The target is a formation energy of 0.384 eV/atom, within 0.060 eV/atom. There are 9 crystals that contain niobium to choose from. Each is calculated in turn with r2SCAN in the unnamed plane-wave code.

For each candidate, earlier calculations provide the volume per atom. These values are given in the table.

<table>
<tr><th>candidate</th><th>volume per atom (Å³)</th></tr>
<tr><td>Nb3Al (Pm-3n)</td><td>17.4</td></tr>
<tr><td>NbCr2 (cubic Laves)</td><td>13.8</td></tr>
<tr><td>Ti2Ta3NbN6 (P-6m2)</td><td>10.3</td></tr>
<tr><td>TiTaNbRu3 (P4mm)</td><td>15.4</td></tr>
<tr><td>Nb4W3 (R-3m)</td><td>17.6</td></tr>
<tr><td>NbMnO4 (P2/c)</td><td>10.9</td></tr>
<tr><td>NbGaCl6 (R-3)</td><td>27.5</td></tr>
<tr><td>HfNbV2N4 (P3m1)</td><td>9.8</td></tr>
<tr><td>TiTa2NbN4 (Pmm2)</td><td>10.5</td></tr>
</table>

Earlier results for crystals that contain niobium show a trend. Those with a larger volume per atom mostly have a higher formation energy. We use this to guide the choice.

First, Ti2Ta3NbN6 is calculated. The result is -1.464 eV/atom.

This is too low, so the next candidate has a larger volume per atom: Nb4W3, with 17.6 Å³. It gives 0.368 eV/atom.

This matches the target of 0.384 eV/atom. The search stops with this crystal.